## Finding the biaxial strain in the (0001) plane that gives ScInO3 (P6_3/mmc) a chosen mean nearest-neighbour distance

Which biaxial strain in the (0001) plane gives ScInO3 (P6_3/mmc) a mean nearest-neighbour distance of 2.0828 Å, within 0.0008 Å? We find out by calculation with PBEsol in Quantum ESPRESSO. Runs are available only at -0.75, 0, +0.75 and +1.5 %.

First run: at −0.75 %, the result is 2.0716 Å. So far the value is too low. We know that stretching a crystal usually moves its atoms apart. The search therefore moves to 0 %. The result is 2.0773 Å. A straight line through the last two runs reaches the target at about +0.72 %. The nearest available setting is +0.75 %. It gives 2.0829 Å. The target was 2.0828 Å. This result lies within the tolerance, so we stop after three runs.